Which of 11 crystals that contain nitrogen has a Debye temperature of 323.43 K, within 20.00 K? We calculate the Debye temperature one candidate at a time with r2SCAN in the unnamed plane-wave code. The table below lists the volume per atom of each candidate from earlier calculations.

```json
[
  {"candidate": "AlGa2In3N6", "structure": "P3m1", "volume per atom (Å³)": 13.28},
  {"candidate": "La3AlN", "structure": "Pm-3m", "volume per atom (Å³)": 26.51},
  {"candidate": "Ta5Mo3N8", "structure": "Amm2", "volume per atom (Å³)": 10.39},
  {"candidate": "Ti2NbCN2", "structure": "I4/mmm", "volume per atom (Å³)": 10.14},
  {"candidate": "Sc2InN3", "structure": "Immm", "volume per atom (Å³)": 11.80},
  {"candidate": "AlIn3N4", "structure": "P-43m", "volume per atom (Å³)": 14.12},
  {"candidate": "Ta2VN3", "structure": "R32", "volume per atom (Å³)": 10.09},
  {"candidate": "Y2Sc5InN8", "structure": "P4/mmm", "volume per atom (Å³)": 12.43},
  {"candidate": "Al2Ga2Sb2PN", "structure": "P2", "volume per atom (Å³)": 21.24},
  {"candidate": "GaInAsN", "structure": "I2_12_12_1", "volume per atom (Å³)": 18.71},
  {"candidate": "HfVN2", "structure": "Pmmn", "volume per atom (Å³)": 10.07}
]
```

Earlier results for crystals that contain nitrogen show that those with a larger volume per atom mostly have a lower Debye temperature. We use this to guide the choice.

The first candidate is AlIn3N4, and its Debye temperature comes out as 455.25 K.

We need a lower result, so we take GaInAsN, with a larger volume per atom of 18.71 Å³. The calculation gives 344.91 K.

A straight line through the last two results puts the target at a volume per atom of about 19.60 Å³. Of the crystals left, Al2Ga2Sb2PN comes nearest, with 21.24 Å³. It gives 327.25 K.

This crystal meets the target of 323.43 K, so the search ends after three runs.